### Finding the share of Sb replaced by As at which AlSb (zinc blende) has a desired volume per atom

The aim was to find the share of Sb replaced by As at which AlSb (zinc blende) attained a volume per atom of 26.604 Å³ within 0.300 Å³. Calculations were performed with PBE in Quantum ESPRESSO. Only the settings 0, 25, 50, 75 and 100 % were available for the calculations.

The first run, at 100 %, gave 23.466 Å³.

An extreme setting was used first, and its result was too low. This left settings on one side only. Of these, 50 % was calculated next, with a result of 26.677 Å³. This value fell within the tolerance, so the search was concluded after two runs.